### Which of the crystals that contain zirconium has the band gap we are after?

We are looking for a crystal with a band gap of 0.961 eV, within 0.060 eV, among 11 crystals that contain zirconium. The band gap of each candidate is calculated with HSE06+D3(BJ) in VASP, one by one. For the geometry, an earlier relaxation with r2SCAN+D3(BJ) was used.

Here is the known mean atomic mass for each candidate:

```
candidate,structure,mean atomic mass (u)
ZrTiSe4,P2/m,75.83
Zr3TiSe8,P-3m1,79.44
ZrSn3Te8,Cm,122.35
ZrHfTi2Te8,P2/m,115.52
ZrSi3S8,P-3m1,36.00
ZrS2,R-3m,51.78
ZrS3,P2_1/m,46.85
ZrTe2,R-3m,115.47
Zr2Te5S,Pm,106.56
ZrTeS2,Pm,70.74
ZrSnS4,Cm,56.36
```

Earlier results for crystals that contain zirconium offer a useful guide: those with a higher mean atomic mass mostly have a smaller band gap.

First up is Zr2Te5S, and its band gap is 0.000 eV.

That falls short of the target, which points to a lower mean atomic mass. The choice is ZrTeS2, with a mean atomic mass of 70.74 u, and it comes out at 0.000 eV.

The value lies below the target. A crystal with a lower mean atomic mass should help, so ZrSi3S8 (36.00 u) is next, giving 1.090 eV.

A straight line through the last two results puts the target at a mean atomic mass of about 40.11 u. Of the crystals left, ZrS3 comes closest, at 46.85 u, and it gives 1.993 eV.

With ZrS3, the value moved away from the target rather than toward it. The mean atomic mass is a guide, not the whole answer, so we carry on. As the value is above the target, ZrSnS4 is chosen next for its higher mean atomic mass of 56.36 u. It yields 0.947 eV.

This crystal fits the target of 0.961 eV, and the search ends here.